Searching crystals that contain boron for a given transverse speed of sound

Aim: among 9 crystals that contain boron, find one with a transverse speed of sound of 6.845 km/s, within 0.050 km/s. Candidates are calculated one by one with PET-OMat-S in UPET. Earlier calculations give the mean nearest-neighbour distance of each candidate, as listed below.

| candidate | structure | mean nearest-neighbour distance (Å) |
|---|---|---|
| Fe3B | Cmcm | 2.10 |
| In2BP3 | I-4m2 | 2.33 |
| Al3GaB2As6 | Cm | 2.26 |
| NbGe2B | P3m1 | 2.30 |
| CoCuBC | Amm2 | 1.85 |
| In5BN6 | P31m | 1.93 |
| InBAs2 | P-4m2 | 2.30 |
| Li2InBS4 | I-4 | 2.14 |
| CrMoB8 | C2/m | 1.84 |

In earlier results for crystals that contain boron, the transverse speed of sound was mostly lower where the mean nearest-neighbour distance was larger. This rule, limited to crystals that contain boron, informs the selection. For In2BP3, the first candidate, the transverse speed of sound is 2.922 km/s. Below the target, so the search moves to a smaller mean nearest-neighbour distance. CrMoB8, with 1.84 Å, gives 6.876 km/s. That result meets the target of 6.845 km/s, and the search stops after two runs.